Search over pressure for a chosen minimum direct gap of CsScTl2F6 (I4/m)

At which pressure does the minimum direct gap of CsScTl2F6 (I4/m) reach 3.686 eV, within 0.020 eV? I answer this with WC calculations in GPAW 26.7.0. I took the structures from an earlier relaxation with r2SCAN. The workflow only runs at a fixed set of settings, so I can choose among 0, 2, 4 and 8 GPa and no other values.

Starting at 2 GPa, I get 3.998 eV. Since the result is too high and one point does not show the direction, I add a run at 8 GPa. It yields 3.678 eV. That is within the tolerance, so the search stops here.